The question here is at which strain along [001] under uniaxial stress the volume per atom of SnS2 (I4/m) reaches 26.528 Å³, within 0.005 Å³. We answer it with PBEsol calculations in VASP. We were able to run the calculations at -1.5, -0.75, 0, +0.75 and +1.5 %, and at no other settings.

The first run, at 0 %, gives 26.550 Å³.
With the value too high, the choice of the next setting follows from the fact that stretching a crystal usually gives it more volume. Accordingly, -1.5 % is tried next, and it yields 26.510 Å³.
Drawing a straight line through the two most recent points gives roughly -0.83 % for the target. The closest setting we can use is -0.75 %, and it yields 26.525 Å³.
This is within the tolerance of the target, so the search ends here.